Target: a pressure of −0.9 GPa ± 0.1 GPa for InSb (zinc blende). Runs with PBEsol in the unnamed code vary the biaxial strain in the plane normal to [111] until the target is met. Runs are possible only at -2.5, -2.08, -1.67, -1.25, -0.83, -0.42, +0.42, +0.83, +1.25, +1.67, +2.08 and +2.5 %.

A run at +2.5 % opens the search with −1.3 GPa. Because stretching a crystal lowers the pressure in it, a value that is too low calls for a step toward +0.83 %. That run yields −0.5 GPa. A linear estimate places the target at about +1.67 %. Since +1.67 % is the nearest available setting, the next run uses it and gives −0.9 GPa. That is within the tolerance. The search ends after three runs.